# Locating a prescribed maximum zone-centre phonon frequency without LO shift within crystals of space group R32 that contain oxygen

The aim is to find, among 8 crystals of space group R32 that contain oxygen, one with a maximum zone-centre phonon frequency without LO shift of 574.96 cm⁻¹, within 6.00 cm⁻¹. Candidates are calculated one after the other with PBE in CP2K 2026.2. The table lists the mean nearest-neighbour distance of every candidate, taken from earlier calculations.

```
candidate  mean nearest-neighbour distance (Å)
LuYO3                                     2.22
LuInO3                                    2.18
Sr2SiCO6                                  1.66
ScAlO3                                    1.97
LuScO3                                    2.14
LaYAl2O6                                  2.00
AlInO3                                    1.99
LuGaO3                                    2.08
```

Earlier results for crystals of space group R32 that contain oxygen show that those with a larger mean nearest-neighbour distance mostly have a lower maximum zone-centre phonon frequency without LO shift. This guides the choice of candidates.

1. The search starts with LuScO3, which gives 606.42 cm⁻¹.
2. The result exceeds the target. Next comes LuInO3, whose mean nearest-neighbour distance is larger at 2.18 Å. Result: 574.24 cm⁻¹.

This matches 574.96 cm⁻¹ within the tolerance. The search ends here.